The aim of this search is to find which of 14 crystals that contain germanium has a band gap of 3.3 eV, within 0.1 eV. The band gap is calculated with G0W0@PBEsol in VASP for one candidate at a time. Before these calculations, the structures were relaxed with a different method, rev-vdW-DF2.

The following table gives the mean atomic mass of each candidate, which is known beforehand.

```
candidate     structure  mean atomic mass (u)
GeSnSe2          P2_1/m                 87.32
ScGe2SbTe5         P3m1                105.55
TiGeO4            P-4m2                 30.75
GeSnO2             P4mm                 55.83
ZrGeO4            P-4m2                 37.98
ScGe2SbS5          P3m1                 52.48
Ge3SnS4              Pm                 58.10
GePbO2             P4mm                 77.96
In2Ge2O5          P-3m1                 50.54
Sc2Ge2S5          P-3m1                 43.94
GeSnSeS              Pm                 75.59
Ge2Sb2Te5         P-3m1                114.09
Ge2Sn2Te2SeS         Pm                 93.61
Ge2SeS           Pmc2_1                 64.07
```

Earlier results for crystals that contain germanium indicate that a higher mean atomic mass mostly goes together with a smaller band gap. The choice of candidates was based on this.

As a starting point, Ge2Sn2Te2SeS is calculated, giving a band gap of 0.5 eV.

The value falls short of the target, and the search therefore moves to a lower mean atomic mass. For TiGeO4, with a mean atomic mass of 30.75 u, the result is 3.3 eV.

This value meets the target within the tolerance, so this crystal is the one being looked for.